Candidates: 11 crystals that contain germanium. Wanted: a shear modulus of 18 GPa, tolerance 3 GPa. The shear modulus is computed candidate by candidate with PBEsol in the unnamed code.

Table of volumes per atom, one per candidate, from earlier calculations:

| candidate | structure | volume per atom (Å³) |
|---|---|---|
| Mg2SiGeN4 | P2_1 | 11.20 |
| HfTiGe2O8 | I-4 | 9.84 |
| Si5GeSn2 | Cmm2 | 23.56 |
| SiGe3O8 | C2 | 14.74 |
| Pd6Si2Ge | P-6 | 14.16 |
| Cs2GePbCl6 | Fm-3m | 31.71 |
| ZrGeO4 | Pmn2_1 | 11.07 |
| ZrTiSi2Ge2 | F222 | 15.84 |
| Ge3Sn3Te3Se2S | Cm | 25.98 |
| GeO2 | I-42d | 16.10 |
| CdCuAgGeTe4 | I-4 | 29.51 |

Known trend for crystals that contain germanium: as volume per atom rises, shear modulus mostly falls. The choice of candidates follows this. Starting candidate: Mg2SiGeN4, with 93 GPa. That is too high. Next comes a crystal with a larger volume per atom: Ge3Sn3Te3Se2S, at 25.98 Å³. It gives 29 GPa. Linear estimate from the last two results: volume per atom of about 28.52 Å³. Nearest remaining candidate: CdCuAgGeTe4, 29.51 Å³. Result: 17 GPa. This is the crystal the search was for. The search ends.